The question for Ge2As2Te4S (R3m) is at which biaxial strain in the (0001) plane its band gap reaches 0.584 eV, within 0.007 eV. We answer it with HSE06 calculations in VASP. The crystal structures had been relaxed beforehand with rev-vdW-DF2. Keep in mind that the calculations can only be done at -1, 0, +1 and +2 %.

At 0 %, the first result is 0.562 eV. This falls short of the target, but from one run the direction is unclear. A run at -1 % gives 0.451 eV. Wrong direction. We turn around and run +1 %, which gives 0.582 eV. The search ends here, since this is within the tolerance. Total: three runs.